Screening of crystals of space group P3m1 that contain selenium for shear modulus

The search seeks, among 11 crystals of space group P3m1 that contain selenium, one with a shear modulus of 9 GPa to within 1 GPa, calculating each candidate in turn with SevenNet-0 in SevenNet. The table lists the formation energy of each candidate as obtained in earlier calculations.

| candidate | formation energy (eV/atom) |
|---|---|
| Mg5HgSe2S4 | -1.140 |
| MgZnSeS | -1.026 |
| MgHgTeSe | -0.584 |
| Hg6SeS5 | -0.140 |
| Cd2TeSe | -0.544 |
| ZnCd3Te2Se2 | -0.535 |
| Zn6TeSeS4 | -0.703 |
| ZrHfSnSe6 | -0.887 |
| Zn2SeS | -0.752 |
| Zn2Hg2SeS3 | -0.435 |
| Zn5HgSe2S4 | -0.650 |

Among crystals of space group P3m1 that contain selenium, a higher formation energy has mostly gone with a lower shear modulus in earlier results. The choice of candidates follows this rule.

For ZrHfSnSe6, the first candidate, the shear modulus comes out as 16 GPa. To lower the result, Cd2TeSe, with a higher formation energy of -0.544 eV/atom, is calculated next: 9 GPa. It is thus the crystal sought, found after two runs.